The electron affinity of Al5As4P (I-4) is to be brought to 4.223 eV, within 0.010 eV, by choosing the thickness of a film with (100) faces. The calculations use GPAW with HSE06@PBE. Before these calculations, the structures were relaxed with PBEsol. Calculations can be done at 4.5, 8.9, 13.4 and 17.8 Å and at no other setting.

The first value, obtained at 4.5 Å, is 4.706 eV. A value that is too high at the outermost setting leaves a single direction open. The search therefore continues with 8.9 Å and obtains 4.487 eV.

The last change went the right way without reaching the target. Continuing to 13.4 Å gives 4.222 eV. This is within the tolerance, and the search ends.